The aim was to find the biaxial strain in the (001) plane at which the mean nearest-neighbour distance of Fe8Co7Ni (P4/mmm) reached 2.4725 Å, within 0.0009 Å. Calculations with PBE in VASP were used. Runs were possible only at -1, 0, +1 and +2 %.

At 0 %, the first run gave 2.4579 Å. The last value came out too low. As stretching a crystal usually moves its atoms apart, the appropriate side was clear, and +2 % produced 2.4720 Å. As this lay within the tolerance, the search stopped here, having used two runs.